The goal is a crystal with a minimum direct gap of 2.797 eV, within 0.090 eV, from among 13 crystals of space group P3m1 that contain nitrogen. Each candidate is computed separately using r2SCAN in GPAW. The structures used here are those obtained by relaxation with PBEsol.

Known values of mean atomic mass for the candidates are listed below.

| candidate | mean atomic mass (u) |
|---|---|
| ScInN2 | 47 |
| YAl5N6 | 26 |
| ScGa2N3 | 38 |
| ScBN2 | 21 |
| ScAlN2 | 25 |
| Al2Ga3InN6 | 38 |
| AlGa2N3 | 35 |
| Al4GaBN6 | 23 |
| YScAlN3 | 34 |
| Al2GaInN4 | 37 |
| ScGaN2 | 36 |
| AlGa4InN6 | 42 |
| YAl2GaN4 | 34 |

Among crystals of space group P3m1 that contain nitrogen, a higher mean atomic mass has mostly gone with a smaller minimum direct gap in earlier results. The choice of candidates follows this.

1. The search starts with ScInN2, which gives 1.829 eV.
2. This is too low, so a crystal with a lower mean atomic mass is next: ScGa2N3, with 38 u. It gives 2.645 eV.
3. A straight line through the last two results puts the target at a mean atomic mass of about 36 u. Of the remaining candidates, ScGaN2 is nearest, with 36 u. It gives 2.807 eV.

The search is complete. This crystal is the one that was looked for.